## Which of the crystals that contain indium has the desired shear modulus?

The question is which of 14 crystals that contain indium has a shear modulus of 17 GPa, within 4 GPa. The shear modulus was calculated for one candidate at a time, with PET-OMAD-S in UPET.

Listed here is the mean nearest-neighbour distance of each candidate, as obtained in earlier calculations.

```
candidate           mean nearest-neighbour distance (Å)
ZnIn2Se4 (I-4)                                   2.5021
YAlIn2N4 (Pm)                                    2.0396
GaInN2 (I-42d)                                   2.0072
In8SbAs4P3 (R3m)                                 2.5959
ScIn2N3 (P3m1)                                   2.1227
Al5InAsP5 (R3)                                   2.3864
Al4GaIn3As2P6 (Cm)                               2.4130
In2Cu3RhO6 (C2/m)                                1.8996
Sc5In2N7 (Immm)                                  2.2262
YSc2InN4 (Cm)                                    2.2703
AlInBi2 (R-3m)                                   2.9780
Al5InAs3P3 (Pm)                                  2.4095
In2Cd3Pt3 (Pmm2)                                 2.8610
Al7InSb7As (Cm)                                  2.6122
```

The choice of the next candidate is guided by earlier results for crystals that contain indium, in which a larger mean nearest-neighbour distance mostly coincided with a lower shear modulus.

The first candidate is Al7InSb7As, with a calculated shear modulus of 28 GPa. Since the result is above the target, I chose a crystal with a larger mean nearest-neighbour distance, namely In2Cd3Pt3 (2.8610 Å), which gave 27 GPa. The value is too high. Moving to a larger mean nearest-neighbour distance, the next candidate was AlInBi2, with 2.9780 Å, and it gave 16 GPa. This is the crystal in question, and the search ends after three runs.